**Finding the pressure that gives Li2AgSn (F-43m) a chosen lattice parameter a**

At which pressure does the lattice parameter a of Li2AgSn (F-43m) come to 6.325 Å, within 0.020 Å? We determine this with PBEsol in GPAW. The available settings are 0, 5, 10 and 20 GPa, and no others.

The first run, at 0 GPa, gives 6.490 Å. So far the result is too high, and pressure usually shortens the lattice parameters. The search therefore continues with 10 GPa and obtains 6.209 Å. A linear estimate from the last two runs places the target near 5.9 GPa. We run at 5 GPa, the closest setting available, and obtain 6.327 Å. This is close enough to the target of 6.325 Å, which ends the search after three runs.